Worked example: finding the strain along [010] under uniaxial stress at which Co2NiPdGe4 (Pm) reaches a chosen volume per atom

In this exercise we ask at which strain along [010] under uniaxial stress the volume per atom of Co2NiPdGe4 (Pm) reaches 14.231 Å³, within 0.004 Å³. We answer it with PET-OMat-S calculations in UPET. Only the settings -1, 0, +1 and +2 % are open to us, so we work with these.

At 0 %, the first calculation gives 14.181 Å³. So far the result is too low. Here it helps that stretching a crystal usually gives it more volume. Following that, we move to +2 %, which gives 14.233 Å³. This meets the target of 14.231 Å³ within the tolerance, which took two runs in all. If we interpolate between the runs, the value 14.231 Å³ itself lies at about +1.92 %.